For Au (fcc), we want an elastic constant C12 of 184 GPa (within 3 GPa) and ask which pressure gives it. Calculations with PBEsol in VASP were used to find out. Only the settings 0, 3, 6 and 12 GPa were possible for the runs.

We started at 0 GPa and got 166 GPa. The value from the first run, at the extreme setting, was too low. With only one direction left to go, we moved on to 3 GPa. This run gave 182 GPa. This meets the target of 184 GPa within the tolerance, which ends the search.